I want the share of In replaced by Al at which InSb (zinc blende) has a band gap of 1.02 eV, to within 0.04 eV. To find it, I run AM05 calculations in SIESTA. The geometries come from a prior relaxation with LDA. Only the following settings can be computed: 25, 50, 75 and 100 %.

My first calculation is at 100 %, and the result is 1.21 eV.

Starting from the extreme setting gave a value that is too high, so I move inward to 50 %. The result is 0.89 eV.

I draw a straight line through the last two results. It meets the target near 70 %, so I run at 75 %, the closest setting, and get 1.03 eV.

This satisfies the tolerance, so no further run is needed.